Goal: find the biaxial strain in the (001) plane at which the volume per atom of GaB2PN2 (I-4m2) reaches 9.39 Å³, within 0.02 Å³. Calculations with PBEsol in VASP answer this. Possible settings: -1.2, 0, +1.2 and +2.4 % only.

The first run, at +2.4 %, gives 9.85 Å³.

Next run: +1.2 %, chosen because the value is too high and stretching a crystal usually gives it more volume. It gives 9.69 Å³.

Drawing a straight line through the last two results puts the target near -1.0 %. Next run at -1.2 %, the nearest available, gives 9.39 Å³.

The search ends with this run, as the result lies within the tolerance.